Which of 11 crystals that contain magnesium has a band gap of 1.6 eV, within 0.1 eV? The band gap is calculated with WC in SIESTA, one candidate at a time.

The mean atomic mass is already known for each candidate:

```
candidate      structure  mean atomic mass (u)
MgTe         zinc blende                    76
Mg3ZnO4            Pm-3m                    25
Mg3Pb3Se2S4           Cm                    82
MgCd3Se4            Amm2                    85
Mg2ZrO4           spinel                    29
Mg5HgSe2S4          P3m1                    51
Mg3ZnTe4           P-43m                    81
MgCdSe2             P3m1                    74
MgZnCdSe3           P3m1                    73
MgF2              rutile                    21
Mg3Hg2SeS4           R3m                    68
```

Within crystals that contain magnesium, earlier data link a higher mean atomic mass with a smaller band gap in most cases. This guides the choice, and the rule is not applied beyond crystals that contain magnesium. The first candidate is Mg3ZnTe4, with a band gap of 2.1 eV. The next candidate, MgCd3Se4, has a higher mean atomic mass of 85 u and gives 1.0 eV. By linear estimate from the last two results, the target lies near a mean atomic mass of 83 u. The closest remaining candidate, Mg3Pb3Se2S4 at 82 u, gives 1.0 eV. Search result: none. The expected mean atomic mass lies between 81 u and 82 u, according to the search rule and the values computed so far. None of the untried candidates has a mean atomic mass in this range. The closest value, 2.1 eV, belongs to Mg3ZnTe4.